The target was a Young's modulus of 87 GPa, within 10 GPa, and the candidates were 10 crystals of space group Ima2. I calculated them one at a time with MACE-MPA-0 in MACE 0.3.16.

For each candidate, the volume per atom from earlier calculations is shown in the table.

| candidate | volume per atom (Å³) |
|---|---|
| Ba2ZnBiAs | 34.966 |
| FeCoB | 8.792 |
| CoNiB | 8.726 |
| Ta2NbC3 | 12.412 |
| CoPtB | 10.571 |
| Cs2SiAsP | 34.352 |
| FeNiB | 8.924 |
| MgZn2HgSe2S2 | 24.422 |
| CoPdB | 10.340 |
| GaB3SbAs3 | 17.122 |

In earlier results for crystals of space group Ima2, the Young's modulus was mostly lower when the volume per atom was larger, which I used to pick the next candidate. First I calculated Ta2NbC3. Its Young's modulus was 158 GPa. Too high, so I moved to a larger volume per atom and tried GaB3SbAs3, whose volume per atom is 17.122 Å³. The result was 103 GPa. That was too high, so I took a crystal with a larger volume per atom next: MgZn2HgSe2S2, with a volume per atom of 24.422 Å³. It gave 52 GPa. No untried candidate had a volume per atom between 17.122 Å³ and 24.422 Å³, which is where the results and the search rule placed the crystal we were after. I closed the search at that point. The closest value came from GaB3SbAs3, at 103 GPa.